## Screening cadmium-doped crystals by change in volume per atom

This part records a search among 11 cadmium-doped crystals for a change in volume per atom of 1.3 %, within 0.2 %. Each candidate was calculated on its own with PBEsol in VASP 6.6.1.

Each candidate's distance to the site's neighbours is known from earlier calculations and is given in the following table.

| candidate | crystal structure | defect | mean distance to neighbours (Å) |
|---|---|---|---|
| LiYCu4 | F-43m | Cd-doped, cell of 24 atoms | 2.604 |
| GaAlAs2 | R3m | Cd-doped, cell of 28 atoms | 2.592 |
| Mg2WB6 | P6/mmm | Cd-doped, cell of 36 atoms | 2.565 |
| AlGaSbAs | P3m1 | Cd-doped, cell of 48 atoms | 2.683 |
| Ca2Mg3In | R-3m | Cd-doped, cell of 24 atoms | 3.009 |
| AgAu | R-3m | Cd-doped, cell of 32 atoms | 2.895 |
| Cu2ZnSnSe4 | I-42m | Cd-doped, cell of 32 atoms | 2.616 |
| AlB2 | P6/mmm | Cd-doped, cell of 24 atoms | 2.480 |
| Al2GaIn2Sb5 | Imm2 | Cd-doped, cell of 30 atoms | 2.762 |
| MnCuSb | I-4m2 | Cd-doped, cell of 24 atoms | 2.605 |
| Mg2Sc | P6_3/mmc | Cd-doped, cell of 24 atoms | 3.171 |

I chose candidates using a trend from earlier results for cadmium-doped crystals. Within this group, a larger distance to the site's neighbours is mostly accompanied by a smaller change in volume per atom.

1. For the first candidate, Cd-doped MnCuSb, I obtained −0.7 %.
2. The value lies below the target, so I went on to Cd-doped AlB2, whose distance to the site's neighbours is smaller (2.480 Å). It gave 4.1 %.
3. A linear estimate from the last two results points to a distance to the site's neighbours of about 2.553 Å. Among those left, Cd-doped Mg2WB6 with 2.565 Å comes closest, and its result was 1.5 %.

The value is close enough to 1.3 %, so this crystal is the one I wanted, found after three runs.